### Finding the share of As replaced by P at which GaAlAs2 (Cm) reaches a target formation energy

Which share of As replaced by P gives GaAlAs2 (Cm) a formation energy of -0.609 eV/atom, allowing 0.005 eV/atom? The answer comes from calculations with PET-MAD-S 1.6, run in UPET. Runs can only be done at 0, 33.3, 66.7, 83.3 and 100 %. Nothing in between is available.

The search begins at 100 %, with a result of -0.629 eV/atom.

Run 1 was at an end of the available range. The value was too low. The search continues on the one remaining side. Setting 66.7 % gives -0.591 eV/atom.

A straight line through the last two runs reaches the target at about 82 %. The nearest available setting is 83.3 %, which gives -0.609 eV/atom.

The target of -0.609 eV/atom is met within the tolerance, and the search finishes after three runs.